We look for the biaxial strain in the (11-20) plane that brings the band gap of SiC (R3m) to 1.80 eV, with a tolerance of 0.01 eV, using LDA calculations in Quantum ESPRESSO 7.5. Calculations can only be run at the following settings: 0, +0.5, +1 and +1.5 %.

At +0.5 %, the first calculation gives 1.75 eV.

The value is too low. A second run, at +1 %, is needed to see which direction helps, and it gives 1.70 eV.

From a straight line through the two most recent points, the target lies near 0.00 %. At 0 %, the nearest available setting, the result is 1.80 eV.

This is within the tolerance, so the search stops here.